For Ba2NF (P-3m1) we are looking for the biaxial strain in the (0001) plane that gives a mean nearest-neighbour distance of 2.81 Å, with a tolerance of 0.01 Å. The calculations use PBE in VASP 6.6.1. The settings we can run are 0, +1.5, +3 and +4.5 %, and those are the only ones available to us.

The first run is at 0 %, and it gives 2.79 Å.

The result is too low. It helps to recall that stretching a crystal usually moves its atoms apart. Following that, we try +1.5 %, which gives 2.81 Å. This is close enough to 2.81 Å, and we can stop after two runs.